Tuning the band gap of WSnO5 (Cm) by varying the pressure

At what pressure does the band gap of WSnO5 (Cm) reach 2.01 eV, to within 0.01 eV? We answer this with calculations using PBEsol in CP2K. The crystal structures had been relaxed with r2SCAN before these calculations were carried out. Calculations are possible at 0, 2.5, 5 and 10 GPa, but not at any setting in between.

Starting at 5 GPa, we obtain 1.98 eV. Since the value is too low and one run cannot indicate the direction, we try 10 GPa next. This gives 1.82 eV. Moving this way made things worse, so the next run is at 2.5 GPa, on the opposite side. It gives 2.01 eV. As this falls within the tolerance, we stop the search, having made three runs in total.